Runs with PET-OMat-S+D3(BJ) in UPET were made to find the pressure at which CoRh2O4 (spinel) had a lattice parameter a of 8.4738 Å, within 0.0040 Å. Runs were possible only at the following settings: 0, 2, 4 and 6 GPa.

The search began at 6 GPa, which gave 8.4466 Å. Because pressure usually shortens the lattice parameters, a result that was too low indicated which side to search next. The workflow ran 4 GPa and obtained 8.4751 Å. The tolerance was met at this point, and the search ended. The runs, interpolated, gave about 4.09 GPa as the setting for exactly 8.4738 Å.